**Finding the share of Al replaced by Ga that gives AlBPN (P-6m2) a chosen density**

For AlBPN (P-6m2), the density depends on the share of Al replaced by Ga. The search seeks a density of 3.4 g/cm³, within 0.1 g/cm³. The calculations use VASP with r2SCAN+rVV10. Runs can be made at 0, 33.3, 66.7 and 100 % only.

A first calculation at 33.3 % yields 2.7 g/cm³. This lies below the target. To find the direction, a run at 100 % follows. It yields 3.4 g/cm³. This is within the tolerance, and the search ended.